We want to find the shear strain between [0001] and [1-100] at which MnMoCN (P-6m2) has a mean nearest-neighbour distance of 2.043 Å, with a tolerance of 0.001 Å. To do this, we run PBEsol calculations in VASP 6.6.1 at several settings. The available settings are 0, +1.12, +2.25 and +3.38 %. Any answer therefore has to be one of these values.

Our first calculation is at +2.25 %. The result is 2.051 Å. The value is too high so far. Since one result says nothing about the direction, we try a second setting, +3.38 %, and obtain 2.043 Å. This meets the target within the tolerance, and the search stops here. All together, two runs were made.